At which strain along [110] under uniaxial stress does Mg2ZnCdO4 (P-4m2) have a transverse strain of -0.38 %, to within 0.09 %? Calculations with PBEsol in the unnamed code are used to answer this. Runs are possible only at the following settings: -2, -1, +1 and +2 %.

The search begins at -2 %, which gives 0.88 %.

So far the result is too high. It is known that a crystal that is stretched in one direction usually shrinks across it. Following this, the search moves to -1 % and obtains 0.44 %.

From the last two runs, a straight line puts the target at about +0.9 %. Closest to that is +1 %, with a result of -0.43 %.

The search is complete after three runs, since the value meets the tolerance.